The task is to find the share of Cl replaced by Br at which CsSrCl3 (Cm) has a mean nearest-neighbour distance of 2.998 Å, to within 0.007 Å. The calculations use PBEsol in GPAW. For this question, results exist at 0, 33.3, 66.7 and 100 % only.

The search starts at 66.7 %, and the value there is 3.041 Å. That lies too high. To learn which way the value moves, a second run is made at 0 %. It gives 2.977 Å. Drawing a straight line through the last two points gives about 22 % for the target. The nearest setting we can use is 33.3 %. It gives 3.001 Å. This meets the target within the tolerance, and the search stops after three runs.

The complete set of runs described here is given in the table that follows, in chronological order.

| share replaced (%) | mean nearest-neighbour distance (Å) |
|---|---|
| 66.7 | 3.041 |
| 0 | 2.977 |
| 33.3 | 3.001 |